# Exercise: matching a Young's modulus within a set of crystals that contain potassium

Using MACE 0.3.16 and MACE-MPA-0, the Young's modulus of 13 crystals that contain potassium is calculated candidate by candidate until one reaches 37.4 GPa within 9.0 GPa.

The volume per atom of each candidate is known from earlier calculations and is listed in the table below.

<table>
<tr><th>candidate</th><th>structure</th><th>volume per atom (Å³)</th></tr>
<tr><td>KNa2PS4</td><td>I-42m</td><td>25.7</td></tr>
<tr><td>K2ZrRuO6</td><td>Fm-3m</td><td>13.4</td></tr>
<tr><td>K2TlBi3S6</td><td>C2/m</td><td>28.0</td></tr>
<tr><td>KLi2Ta2Nb2AgO12</td><td>R3</td><td>12.5</td></tr>
<tr><td>KTi2AlO6</td><td>Amm2</td><td>16.8</td></tr>
<tr><td>K3TaSb2O9</td><td>Cmmm</td><td>13.1</td></tr>
<tr><td>KC</td><td>I4_1/acd</td><td>26.2</td></tr>
<tr><td>KHgSe</td><td>C2/m</td><td>32.0</td></tr>
<tr><td>KBaHfNbO6</td><td>F-43m</td><td>14.1</td></tr>
<tr><td>KLaTa2O6</td><td>P4/mmm</td><td>13.3</td></tr>
<tr><td>KLaZr2O6</td><td>Pmm2</td><td>14.8</td></tr>
<tr><td>K3TaNb2O9</td><td>Cm</td><td>13.5</td></tr>
<tr><td>KMgHBr2</td><td>Pmmm</td><td>23.9</td></tr>
</table>

Earlier results for crystals that contain potassium show that those with a larger volume per atom mostly have a lower Young's modulus. This guides the choice of the next candidate.

A first calculation on K2ZrRuO6 returns 190.7 GPa.

Too high, then. Next is KC, whose volume per atom of 26.2 Å³ is larger, and it yields 35.2 GPa.

That result matches the target of 37.4 GPa, and the search stops after two runs.